For Cs2GeSnI6 (R3m), the aim is a uniaxial stress of 0.371 GPa within 0.040 GPa, reached by varying the strain along [11-20] under uniaxial stress. The runs use PBEsol in GPAW. Calculations are available only at the settings -2, -1, +1 and +2 %.

Starting at -1 %, the calculation returns -0.210 GPa. It is known that more stretching needs more tensile stress. As the result so far is too low, the search moves to +2 %, where the value is 0.396 GPa. This value lies within the tolerance of the target, so the search stops here. Between the calculated points, the exact target of 0.371 GPa corresponds to roughly +1.88 %.